Which crystal should we pick? The candidates are 11 films with (001) faces. The goal is an ionisation energy of 4.923 eV, within 0.100 eV. We compute the ionisation energy of each candidate separately, with HSE06@PBE in GPAW. Keep in mind where the structures come from. They were relaxed earlier with PBE.

From earlier calculations, we have the following values of band gap.

```json
[
  {"candidate": "Si(001)", "crystal structure": "C2/m", "film": "11.1 Å, H-capped", "band gap (eV)": 1.79},
  {"candidate": "LiAlO2(001)", "crystal structure": "P4_12_12", "film": "4.7 Å", "band gap (eV)": 5.08},
  {"candidate": "BaI2(001)", "crystal structure": "Pnma", "film": "10.8 Å", "band gap (eV)": 5.04},
  {"candidate": "SrCaGe(001)", "crystal structure": "Pnma", "film": "18.4 Å", "band gap (eV)": 0.42},
  {"candidate": "ZnSnO3(001)", "crystal structure": "C2/m", "film": "6.0 Å", "band gap (eV)": 3.29},
  {"candidate": "Al2O3(001)", "crystal structure": "C2/m", "film": "16.5 Å", "band gap (eV)": 4.59},
  {"candidate": "TaNO(001)", "crystal structure": "P2_1/c", "film": "5.1 Å", "band gap (eV)": 3.06},
  {"candidate": "AlGaS3(001)", "crystal structure": "C2/m", "film": "13.8 Å", "band gap (eV)": 2.36},
  {"candidate": "BaAg2SnS4(001)", "crystal structure": "I222", "film": "4.2 Å", "band gap (eV)": 3.02},
  {"candidate": "SrMoO4(001)", "crystal structure": "I4_1/a", "film": "6.1 Å", "band gap (eV)": 5.66},
  {"candidate": "NaBr(001)", "crystal structure": "rock salt", "film": "6.0 Å", "band gap (eV)": 5.40}
]
```

Among films with (001) faces, a larger band gap mostly goes with a higher ionisation energy. This guides our choice.

Our first calculation is for NaBr(001). It gives 7.391 eV. Since the value exceeds the target, the next candidate should have a smaller band gap. This is TaNO(001), at 3.06 eV, which yields 7.117 eV. Too high, so the next pick has a smaller band gap. That is Si(001), at 1.79 eV, and it comes out at 5.375 eV. Above the target, so the next candidate should have a smaller band gap. SrCaGe(001), at 0.42 eV, gives 2.661 eV. So far, nothing fits. Our rule, applied to the results, narrows the band gap to the range from 0.42 eV to 1.79 eV. We have no untried crystal in that range. The best we found was Si(001), at 5.375 eV.